This section identifies which of 13 crystals that contain indium reaches a band gap of 3.2 eV to within 0.2 eV. Each candidate is calculated in turn with HSE06 in VASP. The calculations start from structures previously relaxed with r2SCAN. The table below gives the known mean atomic mass for every candidate.

```
candidate      structure  mean atomic mass (u)
Sc2AlInN4           C2/m                  36.0
In5AsP3N            Imm2                  75.6
AlInCdO4            Imma                  45.5
Sc3AlIn3N7            Cm                  43.2
ScInN2            P4/mmm                  46.9
Sc2AlInO6             R3                  32.8
AlGaInAs3           P3m1                  72.7
Ga3In2Sb3P2         Imm2                  86.6
La2Sc8AlInN12       C2/m                  39.5
ScInO3               R3c                  41.6
LaInCu2Te2O2        P4mm                  83.5
LiInS2             I-42d                  46.5
GaInTe2           I4/mcm                 109.9
```

Earlier results for crystals that contain indium show that those with a higher mean atomic mass mostly have a smaller band gap. This guides the choice of candidates.

As the first candidate, ScInO3 has a band gap of 4.5 eV. This is above the target, so a crystal with a higher mean atomic mass is next: AlGaInAs3, with 72.7 u. It gives 1.0 eV. Drawing a straight line through the last two points gives a mean atomic mass of about 53.2 u for the target. ScInN2, with 46.9 u, is the nearest of those left and gives 1.5 eV. Being below the target, the result calls for a lower mean atomic mass. The next candidate, AlInCdO4 at 45.5 u, gives 3.0 eV. The value for AlInCdO4, 3.0 eV, meets the target of 3.2 eV after four runs.